This part records a search among 10 crystals that contain aluminium for a density of 4.616 g/cm³, within 0.070 g/cm³. Each candidate was calculated on its own with PBEsol+D3(BJ) in VASP 6.6.1.

The mean atomic mass of each candidate was already known. I list it below.

```
candidate         structure  mean atomic mass (u)
AlAgSe2                 R3m                    73
GaAlSb2               P-4m2                    85
SrAlSiH                P3m1                    36
GaAlAs2                P3m1                    62
Al4As3P                Pmm2                    45
LaAlO3     cubic perovskite                    43
AlBSbAs                Pmm2                    59
AlGa2P3              P6_3mc                    43
GaAlSb2              Pmn2_1                    85
AlBP2                 P-4m2                    25
```

The choice of candidates follows earlier results for crystals that contain aluminium: there, those whose mean atomic mass is higher mostly have a density that is higher as well.

The first candidate was Al4As3P. Its density came out as 3.478 g/cm³.

Too low. I picked GaAlAs2 next, with a higher mean atomic mass of 62 u, and obtained 4.618 g/cm³.

That matches the target of 4.616 g/cm³ within the tolerance, which makes this crystal the one sought. The search took two runs.